Which pressure brings the minimum direct gap of SF6 (Im-3m) to 7.86 eV, give or take 0.01 eV? The answer comes from MS2 calculations in GPAW. For the crystal structures, a prior relaxation with HSE06+D3 was used. At present, the runs are limited to 0, 2, 4, 6 and 8 GPa.

The search opens with a run at 0 GPa, which gives 7.58 eV. A first run at the edge of the range gave a value that was too low. Because settings remain on one side only, 2 GPa is tried next. It gives 7.63 eV. That step moved in the right direction without reaching the target. A run at 4 GPa, further on, gives 7.70 eV. A linear estimate from the previous two runs gives about 8.6 GPa. Next comes 8 GPa, the nearest available setting, with 7.86 eV. With 7.86 eV at 8 GPa, the target of 7.86 eV is met, and the search ends after four runs.